## Control of band gap in Ga3AlN4 (Cm) by biaxial strain in the (010) plane

Using CP2K 2026.2 at the PBE level, we search for the biaxial strain in the (010) plane at which Ga3AlN4 (Cm) attains a band gap of 2.396 eV, to within 0.010 eV. No settings other than -3, -2, -1 and 0 % were included in the calculations.

Starting at 0 %, we obtain 2.238 eV. The starting setting lay at the end of the available range and produced a value that was too low. Only settings on one side are thus admissible, and -2 %, tested next, gives 2.402 eV. As this matches 2.396 eV within the tolerance, the procedure is complete after two runs.